At which strain along [110] under uniaxial stress does the mean nearest-neighbour distance of Ti3Ir (Pm-3n) come to 2.556 Å? We accept results within 0.001 Å. The calculations use MACE-MPA-0 in MACE. The runs are limited to 0, +0.75, +1.5 and +2.25 %.

At 0 %, the first run gives 2.559 Å. The search started at one end of the range, and the result was too high. That leaves only the settings on one side. I chose +0.75 % for the next run. The result was 2.556 Å. So the target of 2.556 Å is met within the tolerance. It took two runs.